### A hunt through crystals of space group Amm2 that contain tin for a given transverse speed of sound

We look among 9 crystals of space group Amm2 that contain tin for a transverse speed of sound of 2.178 km/s, within 0.060 km/s. The transverse speed of sound is computed for a single candidate at a time, using PET-OMat-S in UPET 0.3.1.

For each candidate, the table shows its known mean atomic mass.

```
candidate    mean atomic mass (u)
Si5Ge2Sn                    50.55
Cu3Ag3Sn2                   93.96
Si5Sn3                      62.07
Si5GeSnC                    42.97
NiAgPdSn                    97.92
CuAg3Au2Sn2                127.31
NiCu5Sn2                    76.73
Co2CuAg3Sn2                 92.81
GaCu4Ag2Sn                  82.29
```

Earlier results for crystals of space group Amm2 that contain tin show a pattern. Those with a higher mean atomic mass mostly have a lower transverse speed of sound. This guides the choice of the next candidate. The search begins with Cu3Ag3Sn2. The calculation gives 1.415 km/s. To bring the value up, we need a lower mean atomic mass. NiCu5Sn2 has 76.73 u and gives 2.157 km/s. That matches the target of 2.178 km/s. The search ends here, after two runs.